The strain along [111] under uniaxial stress at which the density of AlN (rock salt) reaches 4.026 g/cm³ within 0.005 g/cm³ is sought. It is determined by SevenNet-l3i5 calculations with SevenNet. Only -1, 0, +1 and +2 % are supported as settings for new runs.

A first run is made at 0 %, giving 4.058 g/cm³. It is known that stretching a crystal usually lowers its density. With the current value too high, +2 % was therefore chosen next, and 3.995 g/cm³ was obtained.

Linear estimation from the last two runs gives about +1.0 %. The run is made at +1 %, the closest available, with the result 4.027 g/cm³. With this, 4.026 g/cm³ is matched within the tolerance after three runs, and the search is closed.